# Crystals of space group P4/mmm that contain silver screened for a target shear modulus

Among 12 crystals of space group P4/mmm that contain silver, one is sought with a shear modulus of 12 GPa, within 2 GPa. Since each shear modulus must be calculated with MACE-MPA-0 in MACE, the candidates are taken one by one. The volume per atom of each candidate is known from earlier calculations and is listed in the following table.

```
candidate   volume per atom (Å³)
Co2AgMo                    13.50
La2TlCdAg4                 24.56
TiAg3                      17.74
TiAlAg2                    16.76
TiCo2Ag                    13.29
InAgPt6                    16.29
TiCo6AgC2                  10.68
TiAl2Ag                    15.92
Ti2ZnAg                    16.49
Zn2AgAu                    16.08
Mn3Cu5Ag2                  14.02
AlCo2Ag                    13.23
```

Among crystals of space group P4/mmm that contain silver, a larger volume per atom has mostly been found together with a lower shear modulus in earlier results. The search makes use of this. The first candidate is TiAlAg2, and its shear modulus comes out as 31 GPa. The result exceeds the target. The next candidate therefore has a larger volume per atom: TiAg3 (17.74 Å³), which gives 26 GPa. Too high. We move to a larger volume per atom and take La2TlCdAg4, whose volume per atom is 24.56 Å³. The result is 13 GPa. La2TlCdAg4 meets the target with 13 GPa.